For GaInSbN (R3m), the biaxial strain in the (10-10) plane is sought at which the density equals 5.798 g/cm³ to within 0.010 g/cm³. The runs are done with PBE in VASP 6.6.1. The available settings are limited to 0, +0.8, +1.6 and +2.4 %.

Starting at +0.8 % gives a value of 5.870 g/cm³.

So far the value was too high. The next setting, +1.6 %, lies on the side indicated by the fact that stretching a crystal usually lowers its density. Its result was 5.827 g/cm³.

A linear estimate from the last two results puts the target near +2.14 %. The closest setting is +2.4 %, which gives 5.779 g/cm³.

Settings +1.6 % and +2.4 % are neighbours, and the target of 5.798 g/cm³ lies between their results. Neither result falls within the tolerance. The closest is +2.4 %, with 5.779 g/cm³. A linear interpolation between the two reaches the target at about +2.08 %.